We look for the pressure at which ErGa3 (Cu3Au type) has a volume per atom of 18.040 Å³. A result within 0.100 Å³ of this counts as a match. All runs use PBEsol in the unnamed plane-wave code. Only the following settings are open to us for calculations: 0, 5, 10 and 15 GPa. Any answer must come from one of these.

We begin at 5 GPa. This first run gives 16.966 Å³. At this point the result is too low. Here a basic fact helps us: pressure lowers the volume per atom. Following it, we choose 0 GPa for the next run and obtain 18.047 Å³. Because this is within the tolerance, the search is finished after two runs. Interpolating between our results, we find that the value would be exactly 18.040 Å³ at about 0.03 GPa.